Using PBEsol in Quantum ESPRESSO, we look for the share of Hf replaced by Ti that brings the lattice parameter c of Hf2CN (R-3m) to 15.6833 Å, within 0.0100 Å. We restrict the search to 0, 7.14, 12.5 and 25 %, since these are the only settings at which a run is possible.

The first run, at 7.14 %, gives 15.7393 Å. Too high. With only one run we lack a direction, so we calculate at 12.5 % and find 15.6874 Å. This result meets the target within the tolerance, and the search ends.